Among 10 crystals of two elements, one with a maximum zone-centre phonon frequency without LO shift of 425.49 cm⁻¹ is wanted, to within 10.00 cm⁻¹. The maximum zone-centre phonon frequency without LO shift is obtained for each candidate in turn with PET-OMat-S, using UPET.

The mean atomic mass of each candidate is already known and is listed below.

\begin{tabular}{lrr}
\hline
candidate & structure & mean atomic mass (u) \\
\hline
In3Bi & Fm-3m & 138.4 \\
Ge7Sn & P3m1 & 78.4 \\
TaP & WC type & 106.0 \\
Fe7Si4 & P-6m2 & 45.8 \\
Si5Sn3 & Pmm2 & 62.1 \\
CaPd2 & cubic Laves & 84.3 \\
NdTe & rock salt & 135.9 \\
AlCd3 & P-6m2 & 91.1 \\
FeCo & CsCl type & 57.4 \\
Cu6Au & R-3m & 82.6 \\
\hline
\end{tabular}

Earlier results for crystals of two elements show that those with a higher mean atomic mass mostly have a lower maximum zone-centre phonon frequency without LO shift. This trend, which holds for crystals of two elements, guides the choice of candidates.

The first candidate is NdTe, with a maximum zone-centre phonon frequency without LO shift of 144.43 cm⁻¹. The result is below the target, which points to a crystal with a lower mean atomic mass. Si5Sn3, whose mean atomic mass is 62.1 u, gives 425.75 cm⁻¹. The crystal sought has therefore been found, after two runs.